The volume per atom of MgZnO2 (P3m1) should reach 12.09 Å³ within 0.01 Å³. The biaxial strain in the (0001) plane is varied to find the point. Method: MACE-MPA-0+D3(BJ), program: MACE. Calculations can be done for 0, +1.2, +2.4 and +3.6 % and for no other settings.

At 0 %, the first calculation gives 11.98 Å³. The value so far is too low. It is known that stretching a crystal usually gives it more volume. So the next setting is +2.4 %. It gives 12.19 Å³.

Drawing a straight line through the two latest runs points to about +1.3 %. So the next run is at +1.2 %, which gives 12.09 Å³. This lies within the tolerance. The search ends.